At which strain along [100] under uniaxial stress does TiNbN2 (P4/mmm) have a density of 6.816 g/cm³, within 0.005 g/cm³? To find out, we run PBE calculations in the unnamed code at several settings. Calculations are available only at -2, -1, 0, +1 and +2 %, so the answer has to be chosen from among these settings.

At 0 %, the first run gives a value of 6.839 g/cm³. As the value we have is too high, we use the fact that stretching a crystal usually lowers its density to decide where to go next. This points to +2 %, for which the calculation gives 6.791 g/cm³. Drawing a straight line through the last two results, we expect the target near +1.0 %. We therefore run at +1 %, the closest available setting, and obtain 6.817 g/cm³. That is close enough to the target, and the search is complete after three runs.